The task was to find a crystal with a minimum direct gap of 2.87 eV, within 0.08 eV, among 11 crystals that contain gallium. Calculations used vdW-DF-cx in SIESTA 5.4.2, one crystal after another. The geometries came from an earlier relaxation with PBE. For each candidate, the mean atomic mass was known in advance. The table gives it.

| candidate | structure | mean atomic mass (u) |
|---|---|---|
| GaIn2BiO6 | R3 | 60.43 |
| GaPb2SbO6 | P4/mmm | 70.19 |
| GaAlSb2 | Cm | 85.06 |
| AlGa2SbAs2 | I-4m2 | 73.01 |
| Ga3AlN4 | Pc | 36.52 |
| GaIn2BP4 | Pm | 54.26 |
| NbGaPb2O6 | P4/mmm | 67.30 |
| LiMg6GaO8 | P4/mmm | 21.91 |
| Ga3InN4 | Pc | 47.50 |
| ScGaIn2O6 | R3 | 44.03 |
| ScGaN2 | R-3m | 35.67 |

The choice followed earlier results for crystals that contain gallium. In these, the minimum direct gap was mostly smaller where the mean atomic mass was higher.

We started with GaIn2BP4. It gave 0.22 eV. The value fell short, so we moved to a lower mean atomic mass. LiMg6GaO8, at 21.91 u, gave 2.83 eV. The target was met by LiMg6GaO8, at 2.83 eV. That took two runs in all.